Target: a minimum direct gap of 3.454 eV, within 0.050 eV, among 10 crystals that contain nitrogen. Candidates are computed one by one using HSEsol in the unnamed code. Prior to these runs, each structure was relaxed with PBE.

The known mean atomic mass of each candidate:

| candidate | mean atomic mass (u) |
|---|---|
| YSc2In2N5 (R3m) | 48 |
| ScGaInN3 (C2/c) | 45 |
| YSc3AlN5 (R3m) | 32 |
| ScAl2In3N6 (P31m) | 44 |
| ScAlN2 (C2/m) | 25 |
| Sc3InN4 (I4/mmm) | 38 |
| Ga3InN4 (P3m1) | 48 |
| AlIn6N7 (C2/m) | 58 |
| YGa2InN4 (Cm) | 50 |
| YAlN2 (C2/m) | 36 |

Among crystals that contain nitrogen, a higher mean atomic mass has mostly gone with a smaller minimum direct gap in earlier results. The choice follows this.

Starting with YSc3AlN5, the minimum direct gap comes out as 2.121 eV.

Since the value is too low, we pick ScAlN2 with its lower mean atomic mass (25 u) and obtain 3.443 eV.

The result is within tolerance, so this is the crystal sought, and the search ends after two runs.